**Finding a chosen minimum direct gap among crystals that contain chlorine**

Which of 15 crystals that contain chlorine has a minimum direct gap of 5.58 eV, within 0.20 eV? The minimum direct gap is calculated for one candidate at a time. The calculations use PBEsol in VASP. The crystal structures were relaxed beforehand with PBE. The table below shows the known mean atomic mass of each candidate.

| candidate | mean atomic mass (u) |
|---|---|
| CdCu6Cl8 (Fm-3m) | 51.82 |
| Ca2ClF3 (R3m) | 28.77 |
| CsSnBrCl2 (P4/mmm) | 80.48 |
| Rb2TeCl6 (Fm-3m) | 56.80 |
| K2BrCl (R-3m) | 48.39 |
| K6CdCl8 (Fm-3m) | 42.04 |
| Na5I2Cl3 (C2/m) | 47.51 |
| K4NaCl5 (R-3m) | 35.66 |
| LiCl (wurtzite) | 21.20 |
| CuCl (wurtzite) | 49.50 |
| BaPbCl2F2 (R-3m) | 75.57 |
| CuAgCl2 (P3m1) | 60.58 |
| CsTlBrCl (P4mm) | 113.16 |
| Cs2Au2Br5Cl (Fmm2) | 109.47 |
| BaSrCl2F2 (R-3m) | 55.64 |

For crystals that contain chlorine, earlier results link two properties. When the mean atomic mass is higher, the minimum direct gap is mostly smaller. The search follows this trend.

CuCl is calculated first. The result is 0.46 eV.

That is too low. So the next crystal should have a lower mean atomic mass. The choice is LiCl, with a mean atomic mass of 21.20 u. It gives 5.72 eV.

This is the crystal we were looking for.